To find a crystal with a Young's modulus of 281.4 GPa, within 10.0 GPa, candidates from a set of 13 crystals that contain tungsten are calculated one by one. The calculations use PET-OMat-S in UPET. Listed below is the formation energy for each candidate, known from calculations carried out earlier.

```json
[
  {"candidate": "VW3N4", "structure": "P3m1", "formation energy (eV/atom)": -0.3389},
  {"candidate": "Ta2W4Mo", "structure": "R-3m", "formation energy (eV/atom)": -0.1176},
  {"candidate": "HfCrW2N2", "structure": "P4mm", "formation energy (eV/atom)": -0.5993},
  {"candidate": "W2Si3Ge", "structure": "P2/m", "formation energy (eV/atom)": -0.2112},
  {"candidate": "VW2N3", "structure": "P-6m2", "formation energy (eV/atom)": -0.6019},
  {"candidate": "TiRuWC", "structure": "P6_3mc", "formation energy (eV/atom)": -0.3491},
  {"candidate": "CrW3CN3", "structure": "Pm", "formation energy (eV/atom)": -0.3281},
  {"candidate": "TiWCN", "structure": "P2/m", "formation energy (eV/atom)": -0.6744},
  {"candidate": "Ga4W", "structure": "Immm", "formation energy (eV/atom)": 0.2549},
  {"candidate": "Ti4Ni2WMoSi8", "structure": "Cm", "formation energy (eV/atom)": -0.4342},
  {"candidate": "Cd3WN4", "structure": "Pmn2_1", "formation energy (eV/atom)": -0.0165},
  {"candidate": "AgW4", "structure": "I4/mmm", "formation energy (eV/atom)": 0.4488},
  {"candidate": "IrRuWMo", "structure": "Pmmm", "formation energy (eV/atom)": -0.1419}
]
```

Within crystals that contain tungsten, previous results show an opposite trend between the two properties: as the formation energy increases, the Young's modulus mostly decreases. The next candidate is chosen with this in mind.

First, CrW3CN3 is calculated. Its Young's modulus is 412.6 GPa. Too high, so the next choice is Ta2W4Mo, whose formation energy is higher (-0.1176 eV/atom). The result is 279.5 GPa. It matches the target of 281.4 GPa, so the search ends here.